## Search for a target surface energy among films that contain fluorine

We sought the crystal among 11 films that contain fluorine whose surface energy is 0.604 J/m², within 0.020 J/m². The surface energy was calculated for one candidate at a time with SevenNet-l3i5 in SevenNet. Previous calculations give the mean nearest-neighbour distance of all candidates. They are summarised in the table that follows.

| candidate | crystal structure | film | mean nearest-neighbour distance (Å) |
|---|---|---|---|
| Sr2NF(001) | Fd-3m | 5.3 Å | 2.5227 |
| Li2HfF6(11-20) | P-31m | 7.5 Å | 1.9168 |
| BaSrNF(11-20) | R3m | 3.8 Å | 2.4292 |
| MgZnF4(100) | P-42_1m | 7.1 Å | 1.9812 |
| PbClF(11-20) | P6_3/mmc | 8.5 Å | 2.5166 |
| YAgF4(11-20) | R-3m | 6.0 Å | 2.2189 |
| MgF2(110) | rutile | 9.8 Å | 1.9730 |
| LuOF(0001) | R-3m | 6.2 Å | 2.2456 |
| CrCuF4(100) | Cmmm | 6.8 Å | 2.0033 |
| Rb2SnF6(11-20) | P-3m1 | 9.3 Å | 2.1913 |
| BaClF(100) | P4/nmm | 10.9 Å | 2.8042 |

The search is guided by a trend seen in earlier results for films that contain fluorine. In these, a larger mean nearest-neighbour distance is mostly accompanied by a lower surface energy.

1. For the first candidate, BaSrNF(11-20), the surface energy came out as 0.401 J/m².
2. Since the value was below the target, we chose a crystal with a smaller mean nearest-neighbour distance. The choice was YAgF4(11-20), at 2.2189 Å, which gave 0.371 J/m².
3. The value for YAgF4(11-20) moved away from the target, which the rule of thumb did not predict. Other factors besides the mean nearest-neighbour distance are involved. With the result below the target, we turned to MgF2(110), whose mean nearest-neighbour distance of 1.9730 Å is smaller. It yielded 0.591 J/m².

It is therefore the crystal that was looked for. The search required three runs.